# Search over biaxial strain in the (001) plane for a chosen density of states near the Fermi level of Mn2Al2GaGe (P4mm)

The question here is which biaxial strain in the (001) plane brings the density of states near the Fermi level of Mn2Al2GaGe (P4mm) to 0.39 states/eV per atom, within 0.01 states/eV per atom. I ran LDA in CP2K 2026.2 to find it. I used structures relaxed with PBE as input for these calculations. The available runs cover -1.6, -0.8, 0, +0.8 and +1.6 % and nothing in between.

At -1.6 % the result is 0.33 states/eV per atom. My first run used a setting at one end of the available range, and the value came out too low. That left only the settings on one side. I ran 0 % next, and it gave 0.36 states/eV per atom. By a linear estimate from the last two runs, the target lies near +1.60 %. I run the closest available setting, +1.6 %, and get 0.43 states/eV per atom. A linear estimate gives about +0.69 %. The nearest available setting is +0.8 %, and there the value is 0.39 states/eV per atom. That is within the tolerance, so I ended the search here after four runs.